Screening crystals that contain tungsten for a target degree of spin polarisation near the Fermi level

Our goal is a crystal with a degree of spin polarisation near the Fermi level of 86 %, within 3 %, among 10 crystals that contain tungsten. With LAK in VASP 6.6.1, we calculate one candidate at a time until we find one. Before these calculations, all structures were relaxed with a different method, PBE. The mean atomic mass of every candidate is known in advance and is given in the following table.

```
candidate        mean atomic mass (u)
TiW3CN3 (P3m1)                  81.68
TaCo6W (P4/mmm)                 89.80
VWO4 (I-4m2)                    49.80
MnFeW2 (P4/mmm)                119.62
CrWN2 (Imm2)                    65.96
MnWO4 (Cmmm)                    50.46
VWO4 (Cmmm)                     49.80
HfV2WSi4 (Pm)                   72.07
FeNiPtW (P4mm)                 123.36
CoAgW2 (Pmmm)                  133.62
```

We can guide the search with a trend seen in earlier results for crystals that contain tungsten: where the mean atomic mass is higher, the degree of spin polarisation near the Fermi level is mostly lower. We begin the search with HfV2WSi4, obtaining a degree of spin polarisation near the Fermi level of 16 %. Since we are below the target, the next candidate should have a lower mean atomic mass. We choose VWO4 (I-4m2), whose mean atomic mass is 49.80 u, and get 85 %. With this result the search is over, because this crystal is the one being sought.